Which of 15 silicon-doped crystals has a substitution energy of 8.8 eV, within 0.4 eV, is determined with MACE-MPA-0 in MACE 0.3.16, the substitution energy being calculated for one candidate at a time. The candidates are listed below together with their change in volume per atom, taken from earlier calculations.

| candidate | crystal structure | defect | change in volume (%) |
|---|---|---|---|
| AlIn5As4P2 | Pmm2 | Si-doped, cell of 24 atoms | -2.750 |
| ZrO2 | P2_1/c | Si-doped, cell of 24 atoms | 1.571 |
| CsFe2As2 | I4/mmm | Si-doped, cell of 25 atoms | 0.379 |
| ZrCoSb | half-Heusler | Si-doped, cell of 24 atoms | -1.533 |
| KNaMg2As2 | Pmm2 | Si-doped, −1.5% biaxial strain in the (100) plane, cell of 24 atoms | 0.430 |
| Al2Rh | antifluorite | Si-doped, cell of 24 atoms | -0.666 |
| GaIn2SbAs2 | P3m1 | Si-doped, cell of 36 atoms | -0.043 |
| MgAlInSe4 | I-4 | Si-doped, cell of 56 atoms | -0.556 |
| Sc5InN6 | P-3m1 | Si-doped, cell of 48 atoms | -2.220 |
| AlB2AsP2 | Imm2 | Si-doped, cell of 30 atoms | -0.753 |
| AlIn2As3 | I-4m2 | Si-doped, cell of 30 atoms | 0.057 |
| AlIn2SbAs2 | P3m1 | Si-doped, −1.6% biaxial strain in the (0001) plane, cell of 24 atoms | -1.272 |
| Cu3SbSe4 | I-42m | Si-doped, cell of 32 atoms | -2.685 |
| Ga2InSbAs2 | Imm2 | Si-doped, −1% biaxial strain in the (001) plane, cell of 30 atoms | -0.369 |
| Y2O3 | C2/m | Si-doped, cell of 45 atoms | 2.659 |

Earlier results for silicon-doped crystals indicate that a larger change in volume per atom mostly comes with a higher substitution energy, and the candidates are chosen with this in mind.

As the first candidate, Si-doped KNaMg2As2 is calculated, and its substitution energy comes out as 1.9 eV.

The value lies below the target. The next candidate, Si-doped Y2O3, has a larger change in volume per atom (2.659 %) and yields 9.7 eV.

Since the target has been exceeded, Si-doped ZrO2 is chosen for its smaller change in volume per atom of 1.571 %, and it gives 8.6 eV.

With this result, the search is concluded. This crystal meets the target.